A surface energy of 0.289 J/m², within 0.030 J/m², is the target for a search among 13 films that contain silver. The calculations use PET-MAD-S 1.6 in UPET, one candidate after another. The following table lists the mean nearest-neighbour distance for every candidate, taken from earlier calculations.

```
candidate,crystal structure,film,mean nearest-neighbour distance (Å)
GaAgBrN(11-20),R3m,10.0 Å,2.098
Ag2Te(010),P2_1/c,6.6 Å,2.728
MgAg(110),CsCl type,7.0 Å,2.803
LiGaAg2(110),Heusler,8.8 Å,2.689
Al5Ag(100),C2/m,21.2 Å,2.813
CdAg2SiS4(100),I-42m,13.8 Å,2.259
LiAg3Cl4(100),C2/m,12.8 Å,2.591
LaMgAg2(110),Heusler,10.1 Å,2.938
Ag2SnSeS2(100),Cmc2_1,6.1 Å,2.428
AgPt3(111),Cu3Au type,9.1 Å,2.774
BaAg2As2(100),I4/mmm,6.7 Å,2.751
BaAg2SnSe4(010),I222,7.7 Å,2.637
Y4InAgHg2(11-20),R-3m,7.8 Å,3.129
```

Among films that contain silver, a larger mean nearest-neighbour distance has mostly gone with a higher surface energy in earlier results, and the search uses this as a guide.

1. The calculation for LiGaAg2(110) comes first and yields 0.815 J/m².
2. Too high, so the search moves to a smaller mean nearest-neighbour distance. The choice is CdAg2SiS4(100), with 2.259 Å, which gives 0.718 J/m².
3. The value is too high. With a smaller mean nearest-neighbour distance of 2.098 Å, GaAgBrN(11-20) is next and gives 0.281 J/m².

GaAgBrN(11-20) meets the target with 0.281 J/m², after three runs.